The question to be answered is at which biaxial strain in the (001) plane the band gap of Ba3ZrTi2O9 (Pmm2) reaches 2.068 eV, within 0.008 eV. It is answered by calculations with PBE in VASP. The settings at which a calculation may be performed are restricted to 0, +1.2, +2.4 and +3.6 %.

The search is begun at 0 %, where 2.132 eV is found. The first run was made at the extreme setting, and the value obtained is too high. Only settings on one side remain, so +1.2 % is taken next. It gives 2.092 eV. If the last two points are joined by a straight line, the target is met at roughly +1.9 %. At +2.4 %, the nearest setting that can be used, the result is 2.052 eV. The search is ended without success. Although 2.068 eV is bracketed by the results for +1.2 % and +2.4 %, both lie outside the tolerance. The best available setting is +2.4 %, with 2.052 eV, while interpolation suggests that the target would be reached at about +1.9 %.

All runs described above are listed below in the order in which they were carried out.

| strain (%) | band gap (eV) |
|---|---|
| 0 | 2.132 |
| 1.2 | 2.092 |
| 2.4 | 2.052 |